A prescribed density for ZnBeSe2 (R3m) and the biaxial strain in the (0001) plane required to reach it

Calculations with r2SCAN, performed with GPAW, are used to establish at which biaxial strain in the (0001) plane the density of ZnBeSe2 (R3m) comes to 4.77 g/cm³ within 0.01 g/cm³. The settings open to calculation are restricted to 0, +0.5, +1 and +1.5 %.

A value of 4.84 g/cm³ results from the first run, at 0 %.

The value obtained so far is too high. Since stretching a crystal usually lowers its density, the next run is made at +1 %, which gives 4.77 g/cm³. This is within the tolerance, and the search ends.